Target: a Fermi velocity of 3.672 ×10⁵ m/s (tolerance 0.008 ×10⁵ m/s) for HfMoP2 (P-3m1), to be reached by adjusting the strain along [11-20] under uniaxial stress. Method PBE, code GPAW. The available settings are 0, +1.2, +2.4 and +3.6 %, and runs at any other setting are not possible.

The first run, at 0 %, gives 3.823 ×10⁵ m/s. The value from the first run, taken at a range limit, exceeds the target. The search continues on the one open side with +2.4 %, which gives 3.712 ×10⁵ m/s.

The last two results, joined by a straight line, reach the target at about +3.3 %. At +3.6 %, the nearest available setting, the result is 3.670 ×10⁵ m/s. This matches the target within tolerance. Three runs in total.